### How the pressure changes the lattice parameter a of YAlO3 (cubic perovskite)

Which pressure gives YAlO3 (cubic perovskite) a lattice parameter a of 3.588 Å? We accept any result within 0.005 Å. To find out, we run r2SCAN calculations in VASP 6.6.1. Keep in mind that only a few settings are available. They are 0, 5, 10, 15 and 20 GPa.

The first run is at 0 GPa. It gives 3.680 Å. The current value is too high. Here the physics helps, since pressure usually shortens the lattice parameters. The next setting is therefore 10 GPa. It gives 3.630 Å.

The last two runs define a straight line. That line hits the target near 18.4 GPa. We run at 20 GPa, the nearest setting, and obtain 3.588 Å. We have hit the target within the tolerance. The search is over.

For reference, the following table collects all the runs in the order we made them.

| pressure (GPa) | a (Å) |
|---|---|
| 0 | 3.680 |
| 10 | 3.630 |
| 20 | 3.588 |